For Al3SbAs2 (P3m1), the biaxial strain in the (0001) plane is varied until the volume per atom is within 0.040 Å³ of 24.962 Å³. The runs use r2SCAN+D3(BJ) in VASP. The available settings are limited to -1, -0.5, 0, +0.5 and +1 %.

The initial run is at 0 %. It gives 24.648 Å³. The last result is too low. Given that stretching a crystal usually gives it more volume, the search moves to +1 %. This setting yields 25.036 Å³. The next run is placed at +0.5 %, between 0 % and +1 %, whose results enclose the target. It gives 24.841 Å³. No setting meets the target. +0.5 % and +1 % are neighbouring settings whose results bracket 24.962 Å³, but neither lies within the tolerance. The closer one is +1 %, with 25.036 Å³. A straight line between the two results reaches 24.962 Å³ at about +0.81 %.